For 11 crystals of three elements, the question is which one has a maximum zone-centre phonon frequency without LO shift of 681.11 cm⁻¹, give or take 20.00 cm⁻¹. The maximum zone-centre phonon frequency without LO shift of each candidate is calculated in turn with LDA in CP2K. Earlier calculations give the mean nearest-neighbour distance for every candidate, as listed here.

| candidate | structure | mean nearest-neighbour distance (Å) |
|---|---|---|
| AlCuO2 | P4mm | 1.9064 |
| Al4AsP3 | P3m1 | 2.3651 |
| ScAlN2 | P3m1 | 1.9220 |
| GaCuO2 | P4mm | 1.9642 |
| AlTlCu | Fmmm | 2.6405 |
| Bi3SbSe6 | R3m | 2.8686 |
| Si5Sn2Pb | Cmm2 | 2.4545 |
| AlGa2P3 | P3m1 | 2.3412 |
| Cd2TeS | P3m1 | 2.5854 |
| In2SeS | P-6m2 | 2.5673 |
| In3BN4 | P-43m | 1.8198 |

Earlier results for crystals of three elements show that those with a larger mean nearest-neighbour distance mostly have a lower maximum zone-centre phonon frequency without LO shift. This guides the choice of candidates. The search begins with Bi3SbSe6, which gives 196.87 cm⁻¹. The result falls short of the target. Moving to a smaller mean nearest-neighbour distance, the next candidate is GaCuO2 (1.9642 Å), which gives 550.84 cm⁻¹. Too low. The search turns to In3BN4, whose mean nearest-neighbour distance of 1.8198 Å is smaller, and finds 697.14 cm⁻¹. That is within the tolerance: the crystal sought is In3BN4, with 697.14 cm⁻¹, found after three runs.